Target: a uniaxial stress of -0.846 GPa for SiO2 (P4_12_12), within 0.090 GPa. Variable: strain along [001] under uniaxial stress. Method: SevenNet-l3i5 in SevenNet. For this search, runs are limited to -2, -1, +1 and +2 %.

The first run, at -1 %, gives -0.446 GPa.

So far the result is too high. It is known that more stretching needs more tensile stress. The next setting is therefore -2 %, and it yields -0.885 GPa.

This meets the target of -0.846 GPa within the tolerance, and the search is complete after two runs.

Interpolated between the calculated points, exactly -0.846 GPa lies at about -1.91 %.